A search through crystals of space group Cm for a given band gap

One of 9 crystals of space group Cm is wanted with a band gap of 1.100 eV, within 0.100 eV. Candidates are calculated one at a time with GLLB-SC, using GPAW. The geometry of each crystal came from an earlier relaxation with r2SCAN, a method other than the one used for the values here.

The following table gives the known mean atomic mass for every candidate.

| candidate | mean atomic mass (u) |
|---|---|
| BeCd5SeS5 | 67.5 |
| GaAl3As4 | 56.3 |
| Cd2TeS | 96.1 |
| Mg3ZnSe3S | 50.9 |
| BaSrHfTiO6 | 54.7 |
| Ga4P3F3 | 42.9 |
| GeSnTe2 | 111.6 |
| MgCd5S6 | 64.9 |
| Ga2AsP | 61.3 |

Among crystals of space group Cm, the mean atomic mass and the band gap tend to move in opposite directions in earlier results, so a higher mean atomic mass points to a smaller band gap. This helps decide where to look. The first candidate is Mg3ZnSe3S, and its band gap comes out at 3.940 eV. Being too high, the result points towards a higher mean atomic mass, so GeSnTe2 is tried next. Its mean atomic mass is 111.6 u, and it yields 0.786 eV. The value lies below the target. A lower mean atomic mass is needed, and Cd2TeS, with 96.1 u, gives 1.627 eV. After three runs, the search ends without a match. Judging by the results gathered so far and the rule that steered the search, the crystal we are looking for should have its mean atomic mass somewhere between 96.1 u and 111.6 u, yet none of the candidates still untried falls in that window. The nearest result came from GeSnTe2, at 0.786 eV.